Search of crystals of space group Cmmm that contain tungsten for a specified value of maximum zone-centre phonon frequency without LO shift

Among 9 crystals of space group Cmmm that contain tungsten, which one has a maximum zone-centre phonon frequency without LO shift of 224 cm⁻¹, to within 8 cm⁻¹? Candidates are calculated one after the other with MACE-MPA-0 in MACE 0.3.16. Earlier calculations provide the volume per atom for every candidate, as summarised in the following table.

```
candidate  volume per atom (Å³)
TiW                       16.07
NbW3Si8                   13.68
TaW3Si8                   13.71
NbW5                      16.35
W2TeO9                    15.41
TiWSi4                    13.43
VW3Si8                    13.37
AlW7                      15.82
HfWSi4                    14.54
```

Previous calculations on crystals of space group Cmmm that contain tungsten show a tendency for the maximum zone-centre phonon frequency without LO shift to be lower when the volume per atom is larger. This tendency informs the choice of the next candidate.

1. For W2TeO9, the first crystal considered, the calculation gives 913 cm⁻¹.
2. This is too high, so a crystal with a larger volume per atom is chosen next: NbW5, with a volume per atom of 16.35 Å³. It gives 220 cm⁻¹.

The value agrees with the target of 224 cm⁻¹ within the tolerance, so this crystal is the one being looked for.